Search over biaxial strain in its plane for a target film height in SnS2 (single layer)

This search aimed to find the biaxial strain in its plane that brings the film height of SnS2 (single layer) to 2.845 Å, within 0.005 Å. All runs used PBEsol in VASP. Runs were only possible at 0, +1, +2 and +4 %.

At 0 %, the first calculation gave 2.950 Å. After the first run at the end of the range gave too high a value, the only settings left were on one side of it. We ran +2 % next. The result was 2.897 Å. Drawing a straight line through the last two results put the target near +4.0 %. The closest setting we could use was +4 %. It gave 2.843 Å. This was within the tolerance, so the search ended after three runs.

The runs described above are collected in the following table, in the order they were made.

| strain (%) | height (Å) |
|---|---|
| 0 | 2.950 |
| 2 | 2.897 |
| 4 | 2.843 |